**Finding the biaxial strain in the (001) plane that gives WMoSi4 (C2/m) the wanted density**

We seek the biaxial strain in the (001) plane at which WMoSi4 (C2/m) attains a density of 7.94 g/cm³ to within 0.01 g/cm³, determining it through MACE-MPA-0 calculations in MACE. In practice this question can only be addressed at 0, +0.75, +1.5 and +2.25 %, since these are the only settings at which runs are possible.

The opening run is made at 0 % and returns 8.02 g/cm³. The result so far was too high, and since stretching a crystal usually lowers its density, the next run used +0.75 %, which gave 7.94 g/cm³. This meets the target: at +0.75 % the result is 7.94 g/cm³, reached after two runs.